**Which of the crystals that contain tantalum has the required mean nearest-neighbour distance**

Exercise: which of 10 crystals that contain tantalum has a mean nearest-neighbour distance of 2.5907 Å, within 0.0200 Å? The mean nearest-neighbour distance is calculated one candidate at a time with MS-B86bl in VASP.

The candidates and their known mean atomic masses:

\begin{tabular}{lrr}
\hline
candidate & structure & mean atomic mass (u) \\
\hline
HfTaVC3 & Imm2 & 74.40 \\
Ta4W5 & P-3m1 & 182.56 \\
Ta3Cu4 & I4/mmm & 113.86 \\
HfTaMoC3 & Imm2 & 81.90 \\
TaGe & Cmcm & 126.79 \\
TiTaSi2 & Pmc2\_1 & 71.25 \\
TaMo3C4 & Pm-3m & 64.61 \\
TaSi & Pnma & 104.52 \\
TaNiGe & P6\_3mc & 104.09 \\
TiTa & P4/mmm & 114.41 \\
\hline
\end{tabular}

For crystals that contain tantalum, earlier results indicate that the mean nearest-neighbour distance is mostly larger where the mean atomic mass is higher. The choice of candidates follows this trend. A first calculation, for Ta4W5, yields a mean nearest-neighbour distance of 2.7369 Å. The result exceeds the target. We therefore choose TaGe, whose mean atomic mass is lower (126.79 u), and obtain 2.5934 Å. The result meets the target of 2.5907 Å, so this is the crystal that was looked for.